At what share of S replaced by Se does the formation energy of ReWS4 (single layer) come to -0.450 eV/atom, within a tolerance of 0.020 eV/atom? This is settled by calculations at the PBEsol level in GPAW 26.7.0. Calculations are, however, available only at 0, 25, 50, 75 and 100 %, so the answer must be drawn from these settings alone.

The first run, at 100 %, gives -0.356 eV/atom.

At the extreme setting tried first, the value came out too high. This leaves only the settings on one side of it, and of these 50 % is the next to be tried, yielding -0.497 eV/atom.

A straight line through the last two runs reaches the target at about 67 %. The nearest available setting is 75 %, which gives -0.415 eV/atom.

The search ends without success. Settings 50 % and 75 % are adjacent and bracket the target of -0.450 eV/atom, yet both results fall outside the tolerance. Of these, 75 % comes closest, giving -0.415 eV/atom, and a straight line between the two results would meet the target at roughly 64 %.